# Identification of a crystal with a specified band gap among crystals of space group I-4m2

It is asked which of 12 crystals of space group I-4m2 has a band gap of 2.0 eV, within 0.1 eV. The band gap is calculated with HSE06 in VASP for one candidate at a time. Relaxation of the crystal structures had been carried out with PBEsol before the present calculations were made.

The mean atomic mass of each candidate is already known and is listed in the table below.

| candidate | mean atomic mass (u) |
|---|---|
| MgScTe2I | 90.3 |
| MgScSe2I | 70.8 |
| BeHg2SeS2 | 92.2 |
| Cu2AgBr3 | 79.1 |
| MgScS2I | 52.1 |
| ZrHfGe2O8 | 45.2 |
| Be5SeS4 | 25.2 |
| Ga3SbP2 | 65.5 |
| AlGa2P3 | 43.2 |
| YV2BiO8 | 44.0 |
| Be2Cd3Se4S | 70.3 |
| AlIn2Sb2P | 88.5 |

Among crystals of space group I-4m2, earlier results indicate that the band gap is mostly smaller where the mean atomic mass is higher. The candidates are selected with this in mind.

For the first candidate, ZrHfGe2O8, the calculation gives 6.2 eV. Since the value exceeds the target, a candidate with a higher mean atomic mass is chosen, namely BeHg2SeS2 (92.2 u). The calculation yields 1.1 eV. A straight line through the last two points meets the target at a mean atomic mass of about 83.9 u. The candidate nearest to this among those left is AlIn2Sb2P (88.5 u), which gives 1.0 eV. The result for AlIn2Sb2P moved away from the target, contrary to the rule of thumb, so the mean atomic mass evidently does not account for everything. The search is continued. Since the value falls short of the target, a candidate with a lower mean atomic mass is chosen, namely MgScSe2I (70.8 u). The calculation yields 2.7 eV. From a straight line through the two most recent results, a mean atomic mass of about 78.1 u is expected to meet the target. The next candidate is Cu2AgBr3, whose mean atomic mass of 79.1 u comes closest, and the result is 2.0 eV. This crystal is therefore the one that was sought, and the search ends.